### The strain normal to the plane of BaSrZr2O6 (P4/mmm) as a function of biaxial strain in the (001) plane

This section follows a search for the biaxial strain in the (001) plane at which the strain normal to the plane of BaSrZr2O6 (P4/mmm) equals -0.369 % within 0.070 %, using PBEsol in Quantum ESPRESSO 7.5. Runs exist for -1.5, -0.75, +0.75 and +1.5 % and for no other settings, so the question has to be answered on this grid.

Our first run is at +1.5 %. It gives -0.674 %.

Our current result is too low. We know from physics that a crystal that is stretched in a plane usually gets thinner across it. This points to -0.75 % as the next setting, and the calculation gives 0.370 %.

From a straight line through the two latest points, the target should lie near +0.84 %. The closest setting available, +0.75 %, yields -0.350 %.

The result therefore meets the target of -0.369 % within the tolerance, and we end the search.